Using GPAW 26.7.0 and PBEsol, the effective hole mass of 11 crystals that contain selenium is calculated one candidate at a time until a value of 0.208 mₑ within 0.010 mₑ is found.

Listed below is the band gap of every candidate, as known from earlier calculations.

```
candidate         band gap (eV)
AlCuSeS (Cc)               1.30
LiGaSeS (P2/c)             0.90
Cd4TeSeS2 (I-4)            0.67
BeCd2Se3 (P3m1)            0.93
ZnIn2Se4 (P-42m)           0.89
NaYSeS (Cm)                1.90
Li3SbSe3 (R-3)             1.65
Zn4Te3Se (Amm2)            0.70
Zn2TeSe (Pmn2_1)           0.83
Cd4Se3S (P-43m)            0.58
MgZn2CdSe3S (Cm)           1.30
```

The choice is guided by earlier results for crystals that contain selenium, in which a larger band gap mostly came with a larger effective hole mass. A value of 0.447 mₑ is calculated for the first candidate, AlCuSeS. A smaller band gap is sought because the last value is too high. The candidate BeCd2Se3 (0.93 eV) is taken and gives 0.238 mₑ. From a straight line through the two most recent points, a band gap of about 0.88 eV is expected to meet the target. Among those left, ZnIn2Se4 (0.89 eV) is nearest, and its result is 0.255 mₑ. The value obtained for ZnIn2Se4 moved in the wrong direction, so the band gap alone does not decide the outcome. Further candidates are calculated. As the last value lies above the target, Zn2TeSe, with a smaller band gap of 0.83 eV, follows. It yields 0.213 mₑ. This result is close enough to 0.208 mₑ, and the crystal is taken as the one sought. In total, four runs were made.